A crystal with a chosen volume per atom among crystals that contain lutetium

Among 16 crystals that contain lutetium, we look for one with a volume per atom of 10.60 Å³, within 0.40 Å³. Each candidate is calculated in turn with CHGNet 0.3.0 in the chgnet package.

For every candidate, the mean atomic mass is known in advance:

| candidate | structure | mean atomic mass (u) |
|---|---|---|
| LuH2 | fluorite | 59.00 |
| LaLuSc2O6 | P-3m1 | 49.98 |
| LaLuAl2O6 | R3 | 46.38 |
| LuTaO4 | P2/c | 69.99 |
| Lu2O3 | R-3 | 79.59 |
| LuYO3 | P3m1 | 62.37 |
| La2LuScO6 | Pm | 59.37 |
| LuCrFeO4 | R3m | 49.54 |
| LaLu2BiO6 | Pm | 79.38 |
| Lu3InN | Pm-3m | 130.75 |
| LuTaPb2O6 | P4/mmm | 86.63 |
| LaLu2YO6 | Pm | 67.38 |
| Lu2ScAlO6 | I4/m | 51.79 |
| LuAlBi2O6 | P4/mmm | 71.59 |
| LuPtSb | half-Heusler | 163.94 |
| LuIr2Si2 | I4/mmm | 123.12 |

Previous work on crystals that contain lutetium shows that their mean atomic masses and volumes per atom mostly increase together, which guides the selection.

The calculation for LaLu2BiO6, the first candidate, gives 14.72 Å³. Too high. The next candidate should have a lower mean atomic mass, so we take LaLuAl2O6 (46.38 u). Its result is 10.76 Å³. This result lies within the tolerance, which identifies the crystal being searched for.